Search among 14 crystals of four elements for a mean nearest-neighbour distance of 1.99 Å, within 0.03 Å. Each mean nearest-neighbour distance is calculated separately, with LDA in SIESTA. Candidates and their known mean atomic mass:

\begin{tabular}{lr}
\hline
candidate & mean atomic mass (u) \\
\hline
CsRbW4N12 (F-43m) & 62.32 \\
TiTaSiC (R3m) & 67.23 \\
Mg2CdHg2S5 (I-4m2) & 72.25 \\
CaMg2BiN (P4/mmm) & 62.34 \\
AlIn3AsP3 (R3m) & 67.41 \\
ScGeSbTe4 (R3m) & 107.11 \\
Ag2PbAsP (P4mm) & 105.77 \\
AlGa2InO6 (R3) & 37.72 \\
GaBSbP (P3m1) & 58.32 \\
NbWMo2S8 (P-6m2) & 60.43 \\
SrHfTi2O6 (P4/mmm) & 45.78 \\
In5Cu3Sn3Sb (Amm2) & 103.55 \\
In2Cd3SnO8 (Cm) & 58.11 \\
Al4NiPtRu2 (R-3m) & 70.48 \\
\hline
\end{tabular}

Among crystals of four elements, earlier results link the two properties. When the mean atomic mass is higher, the mean nearest-neighbour distance is mostly larger. The choice follows this. Start with GaBSbP. Result: 2.14 Å. Since the result is too high, the next candidate has a lower mean atomic mass. This is SrHfTi2O6, with 45.78 u. Its result: 2.04 Å. By a linear estimate the target lies at a mean atomic mass near 39.51 u. Among those left, AlGa2InO6 is closest (37.72 u). Its result: 1.93 Å. The search ends without a match. The results so far and the search rule place the wanted mean atomic mass between 37.72 u and 45.78 u. No untried candidate has a mean atomic mass in that range. The closest result was that of SrHfTi2O6, at 2.04 Å.